Finding a target bulk modulus among crystals of space group I-4m2

Which of 15 crystals of space group I-4m2 has a bulk modulus of 35 GPa, within 6 GPa? This is answered by calculating the bulk modulus of one candidate at a time, with PET-OMat-S in UPET. Earlier calculations give the volume per atom for every candidate, as shown in the following table.

```
candidate  volume per atom (Å³)
CsFeNiAs2                 22.36
TiPtRuSi2                 15.36
Ge2SnPb2C                 27.35
Ga3SbAs2                  25.83
TiAgRu2                   14.98
BaFeHgAs2                 24.64
CdHgSeS                   28.41
CoCuRhMo                  12.95
ZrPtRuSi2                 15.84
Hg5Se3S2                  29.26
HfPtRuSi2                 15.65
Si4GeSn                   23.18
Ga2InAs3                  25.71
Ti2Ru2CN                  11.87
MgCd2Te3                  35.72
```

Within crystals of space group I-4m2, previous results show an opposite trend between the two properties: as the volume per atom increases, the bulk modulus mostly decreases. The next candidate is chosen with this in mind.

The search begins with TiPtRuSi2, which gives 182 GPa. The last result is too high, so a crystal with a larger volume per atom is next: Hg5Se3S2, whose volume per atom is 29.26 Å³. It gives 43 GPa. Too high, so the next choice is MgCd2Te3, whose volume per atom is larger (35.72 Å³). The result is 35 GPa. This crystal meets the target of 35 GPa, which ends the search.